Which of the films with (001) faces has the wanted ionisation energy

The question is which of 11 films with (001) faces has an ionisation energy of 6.747 eV, within 0.200 eV. I calculated the ionisation energy with HSE06 in VASP, one candidate at a time. The atomic positions and cells were relaxed with PBE first, and the calculations here were run on those structures. From earlier calculations we already know the band gap of every candidate:

| candidate | crystal structure | film | band gap (eV) |
|---|---|---|---|
| KNa2F3(001) | – | 8 Å, Na at the surface | 6.6 |
| SiO2(001) | – | 8 Å, Si at the surface | 4.3 |
| SnSe(001) | rock salt | 6.0 Å | 1.1 |
| AlPO4(001) | P2_1 | 4.5 Å | 7.3 |
| Li2HIO(001) | Pnma | 9.9 Å | 4.7 |
| ScN(001) | – | 11 Å, Sc at the surface | 1.0 |
| CsGaS2(001) | C2/c | 13.8 Å | 3.7 |
| GeSnO4(001) | P2/c | 5.1 Å | 4.3 |
| Ge5S2O8(001) | – | 9 Å, S at the surface | 2.7 |
| NaBiO2(001) | C2/c | 9.6 Å | 2.9 |
| TiGe2O6(001) | C2 | 5.9 Å | 4.4 |

The earlier results for films with (001) faces point to a trend: a larger band gap mostly goes along with a higher ionisation energy. That's what guides the choice here.

First up: ScN(001), with an ionisation energy of 4.051 eV.

That's below the target. Next is CsGaS2(001), whose band gap is larger at 3.7 eV, and it gives 5.938 eV.

From the last two results, a linear estimate gives a band gap of about 4.9 eV. Of the remaining crystals, Li2HIO(001) is nearest with 4.7 eV. Its result is 6.487 eV.

Since the result is below the target, I picked a crystal with a larger band gap, KNa2F3(001) with 6.6 eV, and got 8.160 eV.

After four runs, I have to report that the search came up empty. The results and the search rule both point to a band gap somewhere between 4.7 eV and 6.6 eV, and there's no untried candidate in that interval. Li2HIO(001)'s value of 6.487 eV was the nearest we got.